Using VASP 6.6.1 with PBEsol, we vary the share of Pd replaced by Pt for La2Al3Ga3Pd4 (P6/mmm) until its lattice parameter c comes to 8.448 Å, within 0.002 Å. The available runs cover 0, 25, 50 and 75 % and no other settings.

A first run at 75 % yields 8.435 Å.

Run one was made at the edge of the available settings. Its value was too low, which leaves settings on one side only. Setting 25 % comes next and gives 8.461 Å.

Drawing a straight line through the last two points gives about 50 %. The nearest setting we can use, 50 %, yields 8.449 Å.

That meets the target of 8.448 Å within the tolerance. The search ends after three runs.